At what pressure does the lattice parameter a of Si3GeO8 (Immm) reach 5.441 Å, within 0.001 Å? Calculations with PBEsol in the unnamed code are used to answer this. The settings open to calculation are restricted to 0, 2, 4, 6 and 8 GPa.

At 0 GPa, the starting point, the result is 5.463 Å. Given that pressure usually shortens the lattice parameters, a value that is too high points towards 4 GPa. The run at that setting gives 5.448 Å.

Linear estimation from the last two runs suggests 5.9 GPa. Taking the nearest available setting, 6 GPa, one obtains 5.441 Å. The result meets the target within the tolerance, and the search stops here, after three runs.